The goal is to find, among 11 crystals of two elements, a crystal with a maximum zone-centre phonon frequency without LO shift of 218.5 cm⁻¹. A deviation of 30.0 cm⁻¹ is accepted. The maximum zone-centre phonon frequency without LO shift of each candidate is computed separately with r2SCAN+D3(BJ)-ATM in the unnamed code.

The table below gives the volume per atom of each candidate, taken from earlier calculations.

```
candidate     structure  volume per atom (Å³)
SnO2               Pbcn                 11.80
GaN            wurtzite                 11.30
ZnSe        zinc blende                 22.46
InSe           P6_3/mmc                 29.87
GeO2             rutile                  9.26
Li2O       antifluorite                  7.82
BP          zinc blende                 11.57
SnS2          CdI2 type                 23.24
C5Br4            P2_1/c                 21.55
GaP            wurtzite                 20.04
ThO2           fluorite                 14.58
```

Earlier results for crystals of two elements show that those with a larger volume per atom mostly have a lower maximum zone-centre phonon frequency without LO shift. This trend guides the choice of candidates.

The calculation for Li2O comes first. It yields 557.1 cm⁻¹.

The value is above the target. The next candidate needs a larger volume per atom. ThO2 has 14.58 Å³ and gives 453.7 cm⁻¹.

The result exceeds the target. So we choose GaP, whose volume per atom is larger at 20.04 Å³. Its result is 380.1 cm⁻¹.

Too high, so we move to a larger volume per atom. The candidate is SnS2, at 23.24 Å³. The calculation yields 345.0 cm⁻¹.

The target is lower than this result. A candidate with a larger volume per atom is therefore chosen. InSe, at 29.87 Å³, gives 227.7 cm⁻¹.

The tolerance is met by this crystal. The search took five runs in total.